Screening the transverse speed of sound of crystals that contain copper

The candidates are 10 crystals that contain copper, and the target is a transverse speed of sound of 1.88 km/s, within 0.04 km/s. Calculations with MACE-MPA-0 in MACE treat them one at a time.

Values of the mean nearest-neighbour distance, known from earlier calculations, are given for each candidate in the table below.

| candidate | mean nearest-neighbour distance (Å) |
|---|---|
| GaIn2Cu3O6 (C2/m) | 1.928 |
| BaSrCuO3 (Pmmn) | 2.186 |
| Ni3Cu3Sn2 (Amm2) | 2.572 |
| SrCuGe3 (Fmm2) | 2.668 |
| TiCuAgRu (P4mm) | 2.614 |
| V6NiCu (Pm-3) | 2.390 |
| SmYCuO4 (I4mm) | 2.140 |
| La4AlCuO8 (C2/m) | 2.100 |
| Cu3Ir (P6_3/mmc) | 2.603 |
| Ga4CdCuO8 (F-43m) | 2.032 |

Within crystals that contain copper, those with a larger mean nearest-neighbour distance have mostly shown a lower transverse speed of sound in earlier results, and the selection follows this rule.

1. First, Ni3Cu3Sn2 is calculated, giving a transverse speed of sound of 2.31 km/s.
2. Since the result exceeds the target, the next choice is SrCuGe3, whose mean nearest-neighbour distance of 2.668 Å is larger. It yields 1.74 km/s.
3. A straight line through the last two results puts the target at a mean nearest-neighbour distance of about 2.644 Å. Of the remaining candidates, TiCuAgRu comes nearest with 2.614 Å and gives 1.88 km/s.

This crystal meets the target of 1.88 km/s, so the search ends after three runs.